### Selection of a crystal with a specified maximum zone-centre phonon frequency without LO shift from crystals of space group R3m

The question addressed was which of 10 crystals of space group R3m attains a maximum zone-centre phonon frequency without LO shift of 363 cm⁻¹, within 20 cm⁻¹. The maximum zone-centre phonon frequency without LO shift was calculated successively for single candidates, using PET-OMAD-S with UPET.

Values of mean nearest-neighbour distance from earlier calculations are collected below for all candidates.

```
candidate     mean nearest-neighbour distance (Å)
In5As2P2N                                   2.450
ZnSiBiAs                                    2.455
Ga7P3N4                                     2.060
B5Sb4As                                     2.198
AlGa3Bi4                                    2.739
GeS                                         2.540
GaIn4SbAs4                                  2.602
AlGaBiAs                                    2.540
ZrSi4C5                                     1.918
Al5Ga2Sb2As5                                2.486
```

For crystals of space group R3m, it was found earlier that the maximum zone-centre phonon frequency without LO shift is mostly lower where the mean nearest-neighbour distance is larger. This trend is used in selecting candidates.

The search was started with ZrSi4C5. Its maximum zone-centre phonon frequency without LO shift was found to be 880 cm⁻¹. The value exceeds the target. Accordingly, GeS, whose mean nearest-neighbour distance is larger at 2.540 Å, was calculated next and yielded 177 cm⁻¹. Drawing a straight line through the previous two results pointed to a mean nearest-neighbour distance of about 2.375 Å. Among those left, In5As2P2N (2.450 Å) was closest. Its result was 499 cm⁻¹. A linear estimate from the last two results indicated a mean nearest-neighbour distance of about 2.488 Å. The nearest remaining candidate, Al5Ga2Sb2As5 (2.486 Å), yielded 366 cm⁻¹. The target of 363 cm⁻¹ is thus met within the tolerance, and the search is concluded after four runs.